A search among crystals of space group C2 for a crystal with a given Debye temperature

The task is to find, among 12 crystals of space group C2, a crystal with a Debye temperature of 222.13 K to within 10.00 K. Each candidate is calculated in turn with PET-OMat-S in UPET 0.3.1.

The mean atomic mass is already known for every candidate and is listed in the table below.

| candidate | mean atomic mass (u) |
|---|---|
| YSc2In3N6 | 51 |
| Cd2Cu3AgSn2Se8 | 87 |
| In4NiAuSn4 | 119 |
| Al2Cu2Te3S | 74 |
| Cd2Sn2As3P | 90 |
| Si3GeO8 | 24 |
| Al3GaOs2 | 89 |
| Hf2Si3Ge | 86 |
| SiGeSn2S8 | 50 |
| TiNbSi2Ge2 | 57 |
| Pd5Pt3W4 | 154 |
| Cd2HgTeSeS | 111 |

Previous results for crystals of space group C2 suggest that their Debye temperature mostly falls as the mean atomic mass rises, being lower where the mean atomic mass is higher. This relation guided which candidates were tried.

1. The first candidate is In4NiAuSn4, whose Debye temperature comes out as 167.36 K.
2. Since the result lies below the target, we turn to a crystal with a lower mean atomic mass, namely Cd2Sn2As3P (90 u), which yields 230.24 K.

The search thus ends with this crystal as the one that was sought.